Strain along [0001] under uniaxial stress and the density of Mo2As2O (R-3m)

At which strain along [0001] under uniaxial stress does the density of Mo2As2O (R-3m) reach 5.81 g/cm³, within 0.01 g/cm³? Calculations with PET-MAD-S 1.6 in UPET answer this. The available settings are -1.5, 0, +1.5 and +3 %. No others can be used.

The search begins at -1.5 %, with a result of 6.05 g/cm³. The value so far is too high. It is known that stretching a crystal usually lowers its density. The next run therefore used +1.5 % and gave 5.89 g/cm³. The last two runs suggest, on a straight line, about +3.0 %. So the next run is at +3 %, the nearest setting. It gives 5.81 g/cm³. The result lies within the tolerance. No further runs are needed.